The question is at what share of As replaced by Sb the volume per atom of ZnGaAsS (R3m) reaches 22.27 Å³, to within 0.20 Å³. It is answered by calculations with r2SCAN in the unnamed code. Runs can only be done at 0, 33.3, 66.7 and 100 %. Nothing in between is available.

At 100 % the calculation returns 24.43 Å³.

As the opening run used the end-most setting and the result was too high, the search can only go one way from here. 33.3 % gave 22.27 Å³. That is near enough to 22.27 Å³. Search finished after two runs.